Goal: find the strain along [010] under uniaxial stress at which MgSnO2 (Imma) has a volume per atom of 16.20 Å³ within 0.01 Å³, using PBE+D3(BJ) calculations in the unnamed plane-wave code. At settings other than -3.6, -2.4, -1.2 and 0 %, no runs can be done.

At 0 %, the first run gives 16.40 Å³. Next is -1.2 %, chosen because stretching a crystal usually gives it more volume and the value so far is too high. It gives 16.33 Å³.

Following a straight line through the last two runs leads to about -3.4 %. At -3.6 %, nearest to that, the result is 16.20 Å³. This falls within the tolerance, so the search for 16.20 Å³ ends with three runs.